Calculations with r2SCAN in VASP are used, one candidate at a time, to find which of 9 crystals of space group Fm-3m that contain lead has an elastic constant C11 of 40.6 GPa to within 10.0 GPa.

Earlier calculations give the volume per atom of each candidate, as listed below.

| candidate | volume per atom (Å³) |
|---|---|
| HfTiPb2O6 | 12.96 |
| CaGe2PbO6 | 10.94 |
| Ba2TiPbO6 | 14.18 |
| SrGe2PbO6 | 11.22 |
| BaNb2PbO6 | 13.57 |
| NbAlPb2O6 | 12.07 |
| BaGe2PbO6 | 11.71 |
| Rb2PbCl6 | 30.11 |
| Li3Pb | 18.74 |

For crystals of space group Fm-3m that contain lead, earlier results indicate that a larger volume per atom usually comes with a lower elastic constant C11. The search uses this as a guide.

For CaGe2PbO6, the first candidate, the elastic constant C11 comes out as 329.6 GPa.

Next comes Rb2PbCl6, chosen for its larger volume per atom of 30.11 Å³ because the last result was too high, and it yields 21.1 GPa.

The result is too low, so the next candidate should have a smaller volume per atom: Li3Pb, at 18.74 Å³, which gives 36.2 GPa.

This crystal is therefore the one that was sought.